# Finding the biaxial strain in the (001) plane that gives TaNb2WC4 (Pmm2) the density we want

We run GPAW with PBEsol on TaNb2WC4 (Pmm2) and change the biaxial strain in the (001) plane until the density lands on 10.6 g/cm³, within 0.1 g/cm³. Here the calculations cover 0, +1.5, +3 and +4.5 % and no other settings.

We start at 0 % and get 11.3 g/cm³. Right now we are too high. Here the physics helps: stretching a crystal usually lowers its density. That points us to +1.5 %, which gives 11.0 g/cm³. If we draw a straight line through the last two points, it reaches the target near +3.5 %. We run the closest available setting, +3 %, and get 10.8 g/cm³. A straight line through the last two runs hits the target at about +4.5 %. The nearest setting we can use is +4.5 %, and it gives 10.6 g/cm³. That falls inside the tolerance around the target, and we are done after four runs.

The table below lists every run from above, in the order we ran them.

```
strain (%)  density (g/cm³)
0                      11.3
1.5                    11.0
3                      10.8
4.5                    10.6
```